We look for a crystal with a maximum zone-centre phonon frequency without LO shift of 78 cm⁻¹, allowing 10 cm⁻¹, among 10 crystals that contain zinc. One candidate at a time is calculated with PBE in VASP.

The mean atomic mass of each candidate is already known and is listed in the table below.

| candidate | structure | mean atomic mass (u) |
|---|---|---|
| ZnPb | CsCl type | 136.29 |
| ZnTe | P6_3mc | 96.49 |
| ZnF2 | Pbcn | 34.46 |
| Zn3HgTe4 | P3m1 | 113.39 |
| Zn2CdS3 | Imm2 | 56.56 |
| TiZn | CsCl type | 56.62 |
| ZnTe | wurtzite | 96.49 |
| Ba3Nb2ZnO9 | P-3m1 | 53.81 |
| ZnCdHgTe3 | Cm | 126.86 |
| Nb3ZnNi | I4mm | 80.56 |

Earlier data on crystals that contain zinc show a tendency that helps here. Those with a higher mean atomic mass mostly have a lower maximum zone-centre phonon frequency without LO shift, and the next candidate is chosen accordingly.

The first calculation, for TiZn, gives a maximum zone-centre phonon frequency without LO shift of 222 cm⁻¹. The value is too high. A higher mean atomic mass should help, so Nb3ZnNi (80.56 u) is next. Its result is 246 cm⁻¹. Contrary to the rule of thumb, Nb3ZnNi takes the value further from the target. Clearly the mean atomic mass is not the only factor, and we go on. Since the result lies above the target, we turn to a crystal with a higher mean atomic mass. This is Zn3HgTe4, at 113.39 u, and it gives 182 cm⁻¹. Since the result lies above the target, we turn to a crystal with a higher mean atomic mass. This is ZnCdHgTe3, at 126.86 u, and it gives 162 cm⁻¹. That is too high, so the next candidate has a higher mean atomic mass: ZnPb, with 136.29 u. It gives 82 cm⁻¹. That is within the tolerance of the target, and this crystal is the one we wanted.